Which of 11 films that contain silicon has a work function of 4.944 eV, within 0.030 eV? The work function is calculated for one candidate at a time, with r2SCAN in the unnamed code. Earlier calculations give the mean nearest-neighbour distance for each candidate, as shown below.

```
candidate           crystal structure                     film  mean nearest-neighbour distance (Å)
SrSi2(001)                     P4_332                    6.5 Å                                 2.62
NiPtSi2(010)                   Pmn2_1                   10.8 Å                                 2.33
TaSiGe(0001)                        –   9 Å, Si at the surface                                 2.53
SiGe4Sn3(100)                       –  11 Å, Si at the surface                                 2.64
TiTaSi2Ge2(100)                    C2                    8.5 Å                                 2.53
NiPt3Si4(010)                  P2_1/m                    3.5 Å                                 2.29
WMoSi4(100)                      Cmmm                   11.4 Å                                 2.54
CoIrSi4(101)                   P4/mmm                    6.4 Å                                 2.29
NbSiAs(100)                    P4/nmm                    7.0 Å                                 2.56
CoNi2IrSi2Ge2(001)                  –   9 Å, Ir at the surface                                 2.32
SnGeSiC(11-20)                    R3m                    5.7 Å                                 2.05
```

Among films that contain silicon, a larger mean nearest-neighbour distance has mostly been found together with a smaller work function in earlier results. The search makes use of this.

1. For SiGe4Sn3(100), taken first, the result is 4.266 eV.
2. The result falls short of the target. The next candidate therefore has a smaller mean nearest-neighbour distance: NiPtSi2(010) (2.33 Å), which gives 4.943 eV.

This agrees with the target of 4.944 eV within the tolerance, which identifies the crystal sought after two runs.